## Which of the crystals of space group Cm that contain oxygen has the longitudinal speed of sound we are after?

In this example we search 12 crystals of space group Cm that contain oxygen for one with a longitudinal speed of sound of 8.3 km/s, within 0.2 km/s. Each candidate's longitudinal speed of sound is calculated in turn with MACE-MPA-0+D3(BJ) in MACE.

From earlier calculations we already know the volume per atom of each candidate:

| candidate | volume per atom (Å³) |
|---|---|
| Mg2TiSiO6 | 9.897 |
| Zr5HfN6O3 | 12.150 |
| Li4Sn2SO5 | 13.221 |
| Lu4S5O | 20.005 |
| Mg4ZnCdO6 | 12.576 |
| ScAlO3 | 10.530 |
| LaLu5Sc2O12 | 13.175 |
| MgSn5O6 | 17.905 |
| La4C4SO3 | 18.955 |
| Li4Nb4SO7 | 10.549 |
| Zr3HfO8 | 15.047 |
| Mg3Zn2CdO6 | 12.634 |

A helpful pattern from earlier results on crystals of space group Cm that contain oxygen is that a larger volume per atom usually comes with a lower longitudinal speed of sound. We follow it when choosing.

We start with ScAlO3, whose longitudinal speed of sound comes out as 7.9 km/s. That is too low, so we pick a crystal with a smaller volume per atom: Mg2TiSiO6, whose volume per atom is 9.897 Å³. It gives 8.2 km/s. That is close enough to the target of 8.3 km/s, so the search ends with this crystal.